This search fixes the share of W replaced by Ta for which WN (WC type) reaches a density of 16.3 g/cm³, give or take 0.1 g/cm³. Calculations: PBEsol, Quantum ESPRESSO. We can run the calculations only at 0, 33.3, 66.7 and 100 %.

First run at 66.7 %: 15.6 g/cm³. Too low so far, and the direction is unclear from a single run. We add a run at 0 %: 16.3 g/cm³. That lies close enough to 16.3 g/cm³, and the search ends after two runs.